## Locating the biaxial strain in the (001) plane at which Ba2HfTiO6 (Fm-3m) attains a target density

This study identifies, by calculation, the biaxial strain in the (001) plane required for the density of Ba2HfTiO6 (Fm-3m) to equal 7.249 g/cm³ within 0.010 g/cm³. All runs use PET-OMAD-S as implemented in UPET 0.3.1. Runs are available exclusively at 0, +0.75, +1.5 and +2.25 %, and no intermediate settings were examined.

An initial run at +0.75 % yields 7.329 g/cm³. The present value is too high. Because stretching a crystal usually lowers its density, the appropriate next setting is +2.25 %, and this yields 7.176 g/cm³. A linear estimate from the two latest runs gives approximately +1.53 %. Running at the nearest available setting, +1.5 %, yields 7.252 g/cm³. The target is reproduced within the tolerance, and the search terminates at this point.